**Tuning the gap between filled and empty levels of ZrSe2 (P2_1/c) by share of Zr replaced by Nb**

My aim in this section is to find the share of Zr replaced by Nb at which ZrSe2 (P2_1/c) attains a gap between filled and empty levels of 0.267 eV, to within 0.020 eV. The calculations were done with r2SCAN, using the unnamed code. Calculations are available only at the following settings: 0, 6.25, 12.5 and 25 %.

The run at 25 %, with which I began, gives 0.204 eV. I began at one end of the range of settings, and the result there was too low. All remaining candidates lie on the opposite side, so the second run uses 6.25 %. It gives 0.352 eV. From the last two runs, a linear estimate puts the target at roughly 17.0 %. At 12.5 %, the nearest available setting, the result is 0.280 eV. The result falls within the tolerance, and three runs were enough to reach it.

For reference, I collect every run from this section in the following table, in the order in which they were carried out.

```
share replaced (%)  gap between filled and empty levels (eV)
25                                                     0.204
6.25                                                   0.352
12.5                                                   0.280
```